**A target ionisation energy among films that contain selenium**

Target: an ionisation energy of 5.640 eV, with a tolerance of 0.050 eV, from a pool of 11 films that contain selenium. We calculate candidates one by one with PBE in VASP. Structure relaxation was done first, with PBEsol, and the values here build on those structures.

For each candidate, the band gap is already known from earlier calculations, as listed here.

```
candidate           crystal structure                    film  band gap (eV)
ScCuSe2(110)                    I-42d                   8.0 Å            0.9
Pb5SeS4(11-20)                   R-3m                   8.4 Å            1.2
Sc2TeSeO(11-20)                   R3m                   3.7 Å            1.4
SnSeS(110)                       Imma                   5.3 Å            1.0
Zn2Cd2Te3Se(11-20)                  –  9 Å, Se at the surface            1.5
Ge3Sn3Te3SeS2(010)                 Cm                  18.6 Å            0.5
ZnCdSe2(010)                       Cm                  10.3 Å            1.6
GeSnTeSe(010)                      Cm                   8.4 Å            0.5
Sb4Te3Se3(110)                    P-1                  14.0 Å            0.4
ZrHfSe2O2(010)                      –  7 Å, Se at the surface            0.2
Pb5Te2Se2S(010)                   R3m                   8.8 Å            1.0
```

We can use what is known for films that contain selenium. In earlier results, those with a larger band gap mostly had a higher ionisation energy, so that is how we pick.

For Pb5SeS4(11-20), the first candidate, the ionisation energy is 4.574 eV.

That is too low, so the next pick has a larger band gap: ZnCdSe2(010), at 1.6 eV. It gives 5.689 eV.

The search stops with this crystal, since it is the one we were looking for.